The aim is to find the pressure at which NiPdPt2Si4 (Pm) has a lattice parameter c of 5.901 Å, to within 0.004 Å. I use PBEsol in VASP. I can run calculations only at the following settings: 0, 2, 4 and 8 GPa.

I start at 4 GPa and obtain 5.860 Å.
My current result is too low, and pressure usually shortens the lattice parameters. I therefore chose 0 GPa and obtained 5.899 Å.
This meets the target within the tolerance, which ends the search after two runs.